Goal: find the biaxial strain in the (0001) plane at which the density of AlInAsP (P3m1) reaches 4.363 g/cm³, within 0.010 g/cm³. Calculations with GFN1-xTB in tblite 0.8.0 answer this. We can run at -1.2, 0, +1.2 and +2.4 %, nothing in between.

At 0 % the result is 4.330 g/cm³. Current result too low, and stretching a crystal usually lowers its density, so the search moves to -1.2 %. Result: 4.402 g/cm³. Search ends without a match. 4.363 g/cm³ lies between the results of the neighbours -1.2 % and 0 %, yet both miss the tolerance. 0 % comes closest at 4.330 g/cm³, and linear interpolation puts the target near -0.6 %.